Finding the strain along a shortest lattice vector under uniaxial stress that gives WMoS4 (single layer) a chosen minimum direct gap

We want the strain along a shortest lattice vector under uniaxial stress at which WMoS4 (single layer) has a minimum direct gap of 1.672 eV, give or take 0.005 eV, and find it with PBE in GPAW 26.7.0. Any answer must be taken from the settings that can actually be run, which are -1.5, -0.75, 0, +0.75 and +1.5 %.

We start at −0.75 %, which gives 1.732 eV. That is too high, and a single run does not show which way to go, so a second run is made at −1.5 %. It gives 1.751 eV. A straight line through the last two runs reaches the target at about +1.62 %. The nearest available setting is +1.5 %, which gives 1.643 eV. A linear estimate from the last two runs gives about +0.69 %. The nearest setting we can use is +0.75 %, and it yields 1.671 eV. This meets the target of 1.672 eV within the tolerance, so no further runs are needed.

For reference, all runs are set out here in chronological order.

| strain (%) | minimum direct gap (eV) |
|---|---|
| −0.75 | 1.732 |
| −1.5 | 1.751 |
| 1.5 | 1.643 |
| 0.75 | 1.671 |